My question here is simple: what biaxial strain in the (001) plane brings the mean nearest-neighbour distance of TaN (I4_1md) to 2.2177 Å, give or take 0.0020 Å? To find out, I ran SevenNet-0+D3(BJ) calculations in SevenNet. The settings available to me were limited to -2, -1, 0, +1 and +2 %.

I began with −2 %, which gives 2.2065 Å. So far the value was too low. It is well established that stretching a crystal usually moves its atoms apart, so the next setting to try was 0 %, and it gave 2.2241 Å.

Drawing a straight line through the last two results, I expect the target near −0.7 %. I ran the closest available setting, −1 %, and got 2.2140 Å. Here the search comes up empty. The results for −1 % and 0 %, two neighbouring settings, lie on either side of the target of 2.2177 Å, but both fall outside the tolerance. −1 % is the closer, giving 2.2140 Å, and a straight line between the two reaches the target near −0.6 %.